Which of 11 crystals that contain magnesium has a band gap of 2.880 eV, within 0.100 eV? We calculate the band gap with AM05 in VASP 6.6.1, one candidate at a time. The structures used here come from an earlier relaxation with r2SCAN.

For every candidate, we already know the mean atomic mass:

| candidate | structure | mean atomic mass (u) |
|---|---|---|
| Mg5Zn2O7 | C2/m | 26.02 |
| Mg2Zn5CdO8 | P1 | 38.49 |
| MgPb2TeO6 | Fm-3m | 66.23 |
| MgZn3Sb2S | P4/mmm | 70.86 |
| MgCd3O4 | Cmc2_1 | 53.19 |
| MgZnCd2O4 | Cmc2_1 | 47.31 |
| Mg6ZnCdO8 | P2/m | 28.23 |
| MgRh2O4 | spinel | 42.02 |
| Na4Mg4Sb3P | Cm | 48.79 |
| MgC2 | P4_2/mnm | 16.11 |
| Ca3MgC8 | Immm | 20.05 |

Earlier results for crystals that contain magnesium give a useful rule. A higher mean atomic mass mostly comes with a smaller band gap. So the mean atomic mass guides the choice.

We start with MgZn3Sb2S. The result is 0.000 eV.

Too low. We move to a lower mean atomic mass and pick Mg5Zn2O7, whose mean atomic mass is 26.02 u. This gives 2.990 eV.

A straight line through the last two results reaches the target at a mean atomic mass near 27.67 u. The closest candidate still left is Mg6ZnCdO8 (28.23 u), which gives 2.764 eV.

The search ends here without a match. The results so far and the search rule place the wanted mean atomic mass between 26.02 u and 28.23 u. No untried candidate falls in that range. The closest result is that of Mg5Zn2O7, at 2.990 eV.